## Identifying a crystal of specified density among crystals of three elements

Calculations with PBE+D3(BJ), performed in VASP for one candidate at a time, are used to find which of 9 crystals of three elements has a density of 4.017 g/cm³ to within 0.100 g/cm³. As a basis for the selection, the table lists the previously known mean atomic mass of each candidate.

| candidate | mean atomic mass (u) |
|---|---|
| WMo3S8 (P6_3/mmc) | 60.7 |
| WPF (P-6m2) | 77.9 |
| Be2BrCl3 (Cm) | 34.0 |
| SbSeS (C2/m) | 77.6 |
| ZrSO (P-4m2) | 46.4 |
| GeSnSe4 (P-3m1) | 84.5 |
| TiTeSe (P6_3mc) | 84.8 |
| PtSnS4 (P3m1) | 73.7 |
| TiWO4 (P-6m2) | 49.3 |

For crystals of three elements, earlier results indicate that the density is mostly higher where the mean atomic mass is higher. This trend is used to choose the next candidate. The first candidate is TiWO4, with a calculated density of 7.167 g/cm³. The value is above the target. A lower mean atomic mass is therefore sought, and Be2BrCl3 (34.0 u) is calculated next, giving 2.421 g/cm³. As the result falls short of the target, the next candidate should have a higher mean atomic mass. ZrSO, at 46.4 u, is chosen and yields 4.022 g/cm³. It is thus the crystal that was sought, and the search ends here.